Which of 10 crystals that contain sulfur has a maximum zone-centre phonon frequency without LO shift of 170 cm⁻¹, within 10 cm⁻¹? Candidates are calculated one at a time with MACE-MPA-0 in MACE. Each candidate's bulk modulus, as obtained in earlier calculations, is given here.

```
candidate     structure  bulk modulus (GPa)
Mg5Te4S             R3m               41.21
Fe2SbAsS2            Pc              128.99
CdHg2Se2S          Imm2               41.49
CaRuSO2          P4/mmm               83.39
Al3CuP2S2         P-4m2               83.49
In2TeS             R-3m               33.02
ZnCu2SiSe2S2         C2               68.31
Zr5Se3S              Cm               81.99
MgMnSeS             R3m               71.64
Zr2Hf2SnS10        R-3m               54.29
```

Among crystals that contain sulfur, earlier results show that a higher bulk modulus mostly goes with a higher maximum zone-centre phonon frequency without LO shift. This guides the choice of candidates. First, CaRuSO2 is calculated. Its maximum zone-centre phonon frequency without LO shift is 634 cm⁻¹. This is too high, so the next candidate has a lower bulk modulus: In2TeS, with 33.02 GPa. It gives 107 cm⁻¹. Linear estimate: bulk modulus of about 39.04 GPa. Nearest remaining candidate: Mg5Te4S (41.21 GPa), giving 342 cm⁻¹. After three runs, the search stops with no crystal found. The results and the guiding rule place the required bulk modulus between 33.02 GPa and 41.21 GPa. None of the remaining candidates lies there, and the nearest value obtained is 107 cm⁻¹, for In2TeS.